Using GPAW 26.7.0 and PBEsol, we look for the biaxial strain in the (0001) plane at which the calculated density of states near the Fermi level of ZnCdW2O6 (R32) equals 0.450 states/eV per atom, allowing a deviation of 0.004 states/eV per atom. Only -4.5, -3, -1.5 and 0 % are available as settings for the runs, and any answer must be chosen from among them.

A first run at 0 % gives a value of 0.396 states/eV per atom. Run one took an extreme setting and fell short. Settings on one side are all that is left. Trying -3 % gives 0.451 states/eV per atom. The result is within the accepted tolerance, so we can stop.